# Finding the strain along [001] under uniaxial stress that sets the mean nearest-neighbour distance of RbBr (rock salt)

Question: at which strain along [001] under uniaxial stress does the mean nearest-neighbour distance of RbBr (rock salt) reach 3.3898 Å, within 0.0050 Å? We answer this with PET-OMAD-S calculations in UPET. Only the settings -3, -2, -1 and 0 % are available for runs.

We start at 0 %. The result is 3.4225 Å. So far the result is too high. From physics, stretching a crystal usually moves its atoms apart. The next setting is chosen on the side this points to. -1 % gives 3.3882 Å. That is close enough to 3.3898 Å. We stop after two runs. For exactly 3.3898 Å, interpolation gives a setting of about -0.95 %.